A target strain normal to the plane of 0.864 % for VWSe2N2 (P4/mmm), within 0.200 %, is approached by varying the biaxial strain in the (001) plane, with each run computed using PBE+D3(BJ) in VASP. Only the settings -3, -1.5, +1.5 and +3 % were accessible to the calculations.

At −3 %, a value of 1.718 % is obtained. −1.5 % was tried next, because the value so far was too high and a crystal that is stretched in a plane usually gets thinner across it. It gave 0.812 %. The target of 0.864 % is thus met within the tolerance, and no further runs were required.